Among 10 films that contain nickel, which one reaches a maximum atomic spin moment of 3.026 μB, within 0.100 μB? Calculations with PBE in Quantum ESPRESSO go through them one at a time. From previous calculations, the density of states near the Fermi level of every candidate is known. The table lists them.

| candidate | crystal structure | film | DOS within 0.2 eV of the Fermi level (states/eV per atom) |
|---|---|---|---|
| Ni3PdPt(100) | – | 8 Å, Pd at the surface | 1.64 |
| NiRhIr(0001) | – | 13 Å, Rh at the surface | 1.46 |
| Mg3Ni2O5(0001) | – | 11 Å, Ni at the surface | 0.42 |
| Mn2NiAu(110) | P4/mmm | 8.3 Å | 0.53 |
| NiPt3(111) | Cu3Au type | 6.7 Å | 1.83 |
| CrNiTe2(11-20) | – | 8 Å, Te at the surface | 0.77 |
| Fe2CoNi(100) | I4/mmm | 5.5 Å | 1.26 |
| Ni2Rh3(100) | C2/m | 7.5 Å | 1.82 |
| NiAg2Pd(110) | Pmmm | 6.9 Å | 1.08 |
| MnNi3Pt(100) | – | 8 Å, Mn at the surface | 1.18 |

Among films that contain nickel, a higher density of states near the Fermi level has mostly gone with a smaller maximum atomic spin moment in earlier results. That is used here to pick candidates. For the first candidate, Mn2NiAu(110), the calculated maximum atomic spin moment is 3.784 μB. Above target. Next is CrNiTe2(11-20), chosen for its higher density of states near the Fermi level (0.77 states/eV per atom), and it gives 3.062 μB. That is a match, which ends the search after two runs.